**Finding the share of Si replaced by P that gives FeSi (P2_13) a target distance to the site's neighbours**

We look for the share of Si replaced by P at which FeSi (P2_13) has a distance to the site's neighbours of 2.5182 Å, within 0.0010 Å, using MACE-MPA-0 calculations in MACE. Calculations are available only at the following settings: 0, 6.25, 12.5 and 25 %.

A first calculation at 25 % yields 2.5134 Å.

Starting at an extreme setting gave a value below the target. The remaining candidates therefore all lie on one side, and 12.5 % is tried next. The result is 2.5177 Å. This lies within the tolerance of the target, so the search ends after two runs.